At what pressure does the density of TiSi (Pnma) come to 4.657 g/cm³, within a tolerance of 0.010 g/cm³? This is settled by calculations at the LDA level in CP2K 2026.2. Calculations are, however, available only at 0, 2.5, 5 and 7.5 GPa, so the answer must be drawn from these settings alone.

We begin at 0 GPa, which gives 4.458 g/cm³. 2.5 GPa is the setting taken next. The reasoning is straightforward: the value is at present too low, and pressure raises the density. At 2.5 GPa the calculation gives 4.526 g/cm³. A linear estimate from the last two points places the target near 7.3 GPa, so the next run is at 7.5 GPa, the closest setting available. It gives 4.652 g/cm³. This agrees with the target of 4.657 g/cm³ to within the tolerance, and the search ends after three runs.

The runs described above are listed in the table below, in the order in which they were carried out.

```
pressure (GPa)  density (g/cm³)
0                         4.458
2.5                       4.526
7.5                       4.652
```